## Search over share of As replaced by P for the target mean nearest-neighbour distance of K5AuAs2 (P6_3/mmc)

At which share of As replaced by P does the mean nearest-neighbour distance of K5AuAs2 (P6_3/mmc) reach 2.96 Å, within 0.01 Å? We answer this with PBEsol calculations in VASP. Our setup supports runs at 0, 25, 50, 75 and 100 % only.

The search begins at 0 %, with a result of 2.98 Å.

The first run uses a setting at the end of the available range and gives a value that is too high. Only settings on one side remain, so the next run uses 50 %, which gives 2.94 Å.

The last two runs, joined by a straight line, point to roughly 25 %. At 25 %, the nearest available setting, the result is 2.96 Å.

With the result inside the tolerance around the target of 2.96 Å, the search finishes after three runs.